### Which of the crystals that contain aluminium has the wanted minimum optical phonon frequency

Among 10 crystals that contain aluminium, one with a minimum optical phonon frequency of 116.2 cm⁻¹ is sought, within 3.0 cm⁻¹. The minimum optical phonon frequency comes from PBEsol runs in VASP, one candidate after the other. Below is the bulk modulus for each candidate, as found in earlier calculations.

<table>
<tr><th>candidate</th><th>bulk modulus (GPa)</th></tr>
<tr><td>NbAl12 (Im-3)</td><td>87</td></tr>
<tr><td>AlFe3 (Cu3Au type)</td><td>180</td></tr>
<tr><td>Al5As3P2 (R3m)</td><td>78</td></tr>
<tr><td>ScAlGa2Se6 (R3)</td><td>73</td></tr>
<tr><td>AlNiCu (Pmmm)</td><td>129</td></tr>
<tr><td>ZnAlAsSe (R3m)</td><td>68</td></tr>
<tr><td>Al3Cd (P-6m2)</td><td>75</td></tr>
<tr><td>Al2InAs2P (I-4m2)</td><td>72</td></tr>
<tr><td>Al2Se2S (Cm)</td><td>32</td></tr>
<tr><td>TiAlCoPt (Pmmm)</td><td>201</td></tr>
</table>

The choice is guided by earlier results for crystals that contain aluminium: where the bulk modulus is higher, the minimum optical phonon frequency is mostly higher as well.

1. ZnAlAsSe comes first. Its minimum optical phonon frequency is 61.8 cm⁻¹.
2. Since the value is too low, AlNiCu is tried next for its higher bulk modulus of 129 GPa. It gives 93.7 cm⁻¹.
3. By a straight line through the two latest results, the target lies near a bulk modulus of 172 GPa. AlFe3, at 180 GPa, is nearest and gives 227.9 cm⁻¹.

The search for 116.2 cm⁻¹ ends without a match. Results so far and the search rule point to a bulk modulus between 129 GPa and 180 GPa. None of the remaining candidates lies there. Of all three runs, the one for AlNiCu came closest, at 93.7 cm⁻¹.